Using SIESTA with PBE, we calculate the formation energy of 10 crystals that contain copper one at a time, until one reaches 0.079 eV/atom within 0.010 eV/atom. The table below lists the mean atomic mass of each candidate, which is already known.

| candidate | structure | mean atomic mass (u) |
|---|---|---|
| BaAlCuH6 | F-43m | 25.99 |
| Fe2NiCu | P3m1 | 58.48 |
| CuRu3 | P-6m2 | 91.69 |
| NbCu | P4/nmm | 78.23 |
| Cu6SeS5 | P3m1 | 51.71 |
| LiAl2Cu | P-3m1 | 31.11 |
| Ni2CuSn | Pm-3m | 74.91 |
| TiCu2PbO4 | I-4m2 | 55.77 |
| NiCu2Sn | F-43m | 76.12 |
| Al2Cd4CuIr | R3m | 94.92 |

For crystals that contain copper, earlier results suggest a simple trend: the mean atomic mass and the formation energy tend to rise together, so a higher mean atomic mass mostly means a higher formation energy. We let this trend guide the search. We start the search with BaAlCuH6 and obtain -0.196 eV/atom. This is too low, so we turn to a crystal with a higher mean atomic mass: Cu6SeS5, whose mean atomic mass is 51.71 u. It gives -0.128 eV/atom. That lies below the target, so we look for a higher mean atomic mass. The choice is Fe2NiCu, whose mean atomic mass is 58.48 u, and the result is 0.076 eV/atom. Since this falls within the tolerance, this crystal is the answer, found after three runs.